Screening of films with (110) faces that contain sulfur for a specified ionisation energy

Among 9 films with (110) faces that contain sulfur, a crystal with an ionisation energy of 6.88 eV, within 0.04 eV, was sought by calculating the ionisation energy of one candidate after another with HSE06@PBE in GPAW. All calculations start from geometries that had been relaxed with PBE.

The candidates and their band gap, as known from earlier calculations, are set out below.

```
candidate      crystal structure                     film  band gap (eV)
HfSnS4(110)                 Imma                    7.8 Å          1.705
Cd2SeS(110)                    –    9 Å, S at the surface          2.071
Si5Te2S8(110)                  –  10 Å, Te at the surface          2.498
NaS2(110)                  I-42d                   10.3 Å          2.919
Cd7Te2S5(110)                  –  15 Å, Te at the surface          1.328
SiS2(110)                  I-42d                   12.0 Å          3.585
Cd2TeS(110)                    –    9 Å, S at the surface          1.561
ZnS(110)             zinc blende                    9.6 Å          3.443
Cd5Te3S2(110)                  –   12 Å, S at the surface          1.404
```

The choice was guided by earlier results for films with (110) faces that contain sulfur, in which a larger band gap usually accompanied a higher ionisation energy.

For Si5Te2S8(110), the first crystal calculated, the ionisation energy is 6.35 eV. As the value is below the target, ZnS(110) is chosen next for its larger band gap of 3.443 eV, and it gives 6.90 eV. Its result meets the target of 6.88 eV within the tolerance, which identifies it as the crystal sought.